Goal: a density of 10.50 g/cm³ for CoPd (P-3m1), within 0.02 g/cm³, by choosing the biaxial strain in the (0001) plane. Method: SevenNet-0, run in SevenNet. Runs are available only at -3, -2, -1 and 0 %.

First run: at 0 %, the result is 10.11 g/cm³.

At this point the value is too low. A known fact helps here: stretching a crystal usually lowers its density. It points the search toward -1 %. The value for -1 % is 10.24 g/cm³.

Fitting a straight line to the last two runs gives about -3.0 %. So the next run is at -3 %. It gives 10.49 g/cm³.

That result is close enough to the target of 10.50 g/cm³. The search stops here.